This workflow searches 11 crystals that contain magnesium for a band gap of 4.6 eV, accepting results within 0.1 eV. Each candidate is calculated in turn with PBEsol in VASP.

Values of mean nearest-neighbour distance from earlier calculations are available for all candidates:

| candidate | mean nearest-neighbour distance (Å) |
|---|---|
| MgTiIn2S6 (R3) | 2.455 |
| Mg2AlAuTe4 (I-42m) | 2.682 |
| MgSiO3 (C2/c) | 1.703 |
| MgZn5S6 (R3) | 2.330 |
| Mg3Te2S (Immm) | 2.745 |
| MgMnCo2Ag2 (P2_1/m) | 2.473 |
| MgZn7Te8 (Pm) | 2.638 |
| Mg2GeSnAs2P2 (C2) | 2.439 |
| Mg14AgSb (P-6m2) | 3.086 |
| Ca2MgPN (P4/mmm) | 2.393 |
| Mg3ScAlO6 (R3m) | 1.967 |

The search draws on a trend seen in earlier results for crystals that contain magnesium, where a larger mean nearest-neighbour distance mostly comes with a smaller band gap.

For the first candidate, MgTiIn2S6, the result is 0.9 eV.

The last result is short of the target, so the search moves to MgSiO3, which has a smaller mean nearest-neighbour distance (1.703 Å). It returns 4.6 eV.

The value is close enough to 4.6 eV, so this is the crystal required.